This search aims to find which of 11 crystals that contain indium reaches a maximum zone-centre phonon frequency without LO shift of 360.9 cm⁻¹, to within 10.0 cm⁻¹. The calculations use LDA in SIESTA, one crystal after another. The following table gives the known mean atomic mass for every candidate.

<table>
<tr><th>candidate</th><th>structure</th><th>mean atomic mass (u)</th></tr>
<tr><td>LiInO</td><td>P4/mmm</td><td>46</td></tr>
<tr><td>CaInAs</td><td>P6_3/mmc</td><td>77</td></tr>
<tr><td>In4Sb3P</td><td>P-43m</td><td>107</td></tr>
<tr><td>YInAg2</td><td>Heusler</td><td>105</td></tr>
<tr><td>GaInP2</td><td>P3m1</td><td>62</td></tr>
<tr><td>Sc4InN5</td><td>C2/m</td><td>36</td></tr>
<tr><td>InCuSe2</td><td>P3m1</td><td>84</td></tr>
<tr><td>InIrP</td><td>half-Heusler</td><td>113</td></tr>
<tr><td>InAs</td><td>rock salt</td><td>95</td></tr>
<tr><td>InN</td><td>zinc blende</td><td>64</td></tr>
<tr><td>In3Rh2</td><td>P-3m1</td><td>110</td></tr>
</table>

Earlier results for crystals that contain indium offer a useful guide: among them, a higher mean atomic mass mostly goes with a lower maximum zone-centre phonon frequency without LO shift. That pattern shapes the choice of which candidate to try. For InAs, the first crystal tried, the result is 125.3 cm⁻¹. Since the value is below the target, the search moves to a crystal with a lower mean atomic mass, namely LiInO (46 u), which gives 388.8 cm⁻¹. Since the value is above the target, the search moves to a crystal with a higher mean atomic mass, namely GaInP2 (62 u), which gives 361.6 cm⁻¹. The result sits close enough to the target to settle the matter, and the search ends with this crystal after three runs.